The aim is to find the biaxial strain in the (010) plane at which the density of SnPbF4 (C222_1) reaches 6.11 g/cm³, within 0.02 g/cm³. This is determined by calculations with r2SCAN in VASP 6.6.1. Runs can be performed at -2, -1, 0, +1 and +2 %, and at no other setting.

Starting at -2 %, the calculation returns 6.58 g/cm³. It is known that stretching a crystal usually lowers its density. As the value was too high, the search moved to 0 %, and the result was 6.35 g/cm³. Linear estimation from the last two runs places the target near +2.1 %. The closest available setting, +2 %, gives 6.12 g/cm³. This lies within the tolerance of the target value, and the search ends here.